Objective: a mean nearest-neighbour distance of 1.97 Å ± 0.01 Å for LiNbO3 (R-3c), reached by adjusting the pressure. Method: PBE, run in CP2K 2026.2. The available settings are limited to 0, 4, 8 and 16 GPa, and no runs are possible in between.

The initial calculation is made at 0 GPa and returns 2.00 Å.

Status: the value is too high. It is known that pressure usually brings the atoms closer together. Setting 4 GPa lies on the side this indicates, and its result is 1.97 Å. That meets the target of 1.97 Å within the set tolerance, so no further runs are needed.